A value of the pressure is looked for at which the lattice parameter a of ScAl3 (Cu3Au type) lies within 0.010 Å of 3.930 Å. The calculations are done in GPAW 26.7.0 with PBE. Calculations can be run only at the following settings: 0, 5, 10, 15 and 20 GPa.

A value of 3.887 Å is found in the first run, which is made at 20 GPa. The result obtained so far is too low. This can be corrected by using the fact that pressure usually shortens the lattice parameters. On that basis 10 GPa is chosen, giving 3.978 Å. The next setting is found with a straight line through the last two runs, which meets the target at about 15.3 GPa. At 15 GPa, the nearest setting available, a value of 3.929 Å is obtained. The target is therefore met within the tolerance, and the search ends here after three runs.